The task is to find the biaxial strain in the (0001) plane at which AlBAsN (R3m) has a density of 4.406 g/cm³, within 0.008 g/cm³. I use PBEsol in Quantum ESPRESSO 7.5 for the calculations. Keep in mind that the calculations cover just -2.25, -1.5, -0.75 and 0 %. Values in between were not computed.

The first calculation is at 0 %. It gives 4.243 g/cm³. The current result is too low. I use the fact that stretching a crystal usually lowers its density to choose the side, and run -1.5 %. The result is 4.353 g/cm³. According to a linear estimate from the last two runs, about -2.22 % should hit the target. The nearest available choice is -2.25 %. It yields 4.408 g/cm³. Close enough: the search finishes here, after three runs in total.